So here's the problem: for H6C12S4N2Cl2O (P-1), what pressure gives a lattice parameter b of 11.237 Å, to within 0.040 Å? We'll work it out with rVV10 calculations in the unnamed plane-wave code. The set of possible runs is limited to 0, 1.5, 3 and 6 GPa.

Starting at 1.5 GPa, the result is 11.687 Å. The current value is too high. It is known that pressure usually shortens the lattice parameters. Following that, the next setting is 6 GPa, with a result of 11.239 Å. This result is within the tolerance, which ends the search.